Which of 11 films that contain zinc reaches an ionisation energy of 6.812 eV, within 0.060 eV? To answer this, the ionisation energy is calculated with HSE06 in VASP, one candidate after another. The crystal structures used in these calculations had previously been relaxed with r2SCAN. For each of the candidates, the band gap is known from previous calculations, as summarised in the table that follows.

| candidate | crystal structure | film | band gap (eV) |
|---|---|---|---|
| MgZnCd3Te5(11-20) | R3m | 4.5 Å | 2.96 |
| Zn2CdHg3Te6(010) | Cm | 6.7 Å | 2.30 |
| ZnCu2GeSe2S2(010) | Pmn2_1 | 13.2 Å | 1.78 |
| ZnHgTeSe(11-20) | P3m1 | 6.4 Å | 2.24 |
| MgZn2CdS4(010) | Cm | 3.9 Å | 4.07 |
| ZnHg2Te3(010) | Imm2 | 20.6 Å | 1.02 |
| ZnCd4Te4Se(11-20) | R3m | 4.5 Å | 2.78 |
| Zn2TeSe(11-20) | R3m | 8.3 Å | 2.68 |
| ZnSnSb2(110) | I-42d | 6.7 Å | 0.28 |
| ZnHg4Te5(11-20) | R3m | 6.8 Å | 1.52 |
| ZnCd2Hg3Te3S3(010) | Cm | 13.0 Å | 1.32 |

Earlier results for films that contain zinc show that those with a larger band gap mostly have a higher ionisation energy, and this trend guides the choice of candidates. The first crystal calculated is ZnHg4Te5(11-20), which gives 5.426 eV. The result is too low, so a candidate with a larger band gap is needed, and MgZn2CdS4(010), at 4.07 eV, gives 7.038 eV. The result lies above the target, so the next candidate should have a smaller band gap. This is MgZnCd3Te5(11-20), whose band gap is 2.96 eV, and it yields 6.012 eV. After three runs, the search ends without a match. Taken together with the rule that guided the selection, the results so far place the wanted crystal at a band gap between 2.96 eV and 4.07 eV, yet none of the candidates still untried falls within that interval. The closest result obtained was that of MgZn2CdS4(010), at 7.038 eV.